### Searching crystals of space group Cmcm for a wanted volume per atom

Our aim was to find a candidate among 13 crystals of space group Cmcm with a volume per atom within 0.10 Å³ of 14.28 Å³. The calculations were done one crystal at a time in the chgnet package with CHGNet 0.3.0.

We already have the mean atomic mass for all candidates. It is given in the following table.

| candidate | mean atomic mass (u) |
|---|---|
| MgVO3 | 24.6 |
| MgSO4 | 20.1 |
| Y3FeB7 | 36.2 |
| VAsO4 | 31.6 |
| SrZrO3 | 45.4 |
| MgSiO3 | 20.1 |
| InPO4 | 35.0 |
| CaBi2O4 | 74.6 |
| TiFe2O5 | 29.9 |
| VGa | 60.3 |
| TaAsO4 | 53.3 |
| NbAsO4 | 38.6 |
| SrCuO2 | 45.8 |

Among crystals of space group Cmcm, earlier results show that a larger volume per atom is mostly found where the mean atomic mass is higher. This guided our choice.

First we calculated MgSiO3: 8.34 Å³. That falls short of the target. Moving to a higher mean atomic mass, we tried CaBi2O4 at 74.6 u, which gives 15.91 Å³. Following a straight line through the last two points, the target should be at a mean atomic mass of roughly 62.9 u. VGa (60.3 u) is the closest remaining candidate, and it gives 14.28 Å³. Since this is within the tolerance of the target, we can stop here.